At what biaxial strain in the (0001) plane does the minimum direct gap of Al2GaN3 (P3m1) reach 4.52 eV, to within 0.02 eV? Calculations with GLLB-SC in GPAW answer the question. Before any of these values were calculated, the structures were relaxed using PBE. Any answer has to come from a short list, since runs are available at 0, +1, +2 and +3 % and nowhere in between.

At +1 %, the starting point, the result is 4.48 eV. So far the value is too low, and with a single run there is no telling which direction helps. At 0 %, the second run gives 4.58 eV. The search ends without a match. The target of 4.52 eV lies between the results for 0 % and +1 %, which are neighbouring settings, but neither comes within the tolerance. The closer of the two is +1 %, at 4.48 eV, and a straight line between the two results would reach the target at about +0.6 %.